The volume per atom of LiTaNbAgO6 (R3) should come to 11.501 Å³, within 0.007 Å³. Calculations in VASP with PBEsol show at which strain along [1-100] under uniaxial stress this happens. Runs are possible only at -1, 0, +1 and +2 %.

Starting at 0 %, the calculation returns 11.399 Å³. Because stretching a crystal usually gives it more volume, a value that is too low calls for a step toward +1 %. That run yields 11.447 Å³. A straight line through the last two runs reaches the target near +2.1 %. The nearest available setting is +2 %, which gives 11.500 Å³. This lies within the tolerance, so the search ends after three runs.

In order of execution, the runs are as follows.

\begin{tabular}{lr}
\hline
strain (\%) & volume per atom (Å³) \\
\hline
0 & 11.399 \\
1 & 11.447 \\
2 & 11.500 \\
\hline
\end{tabular}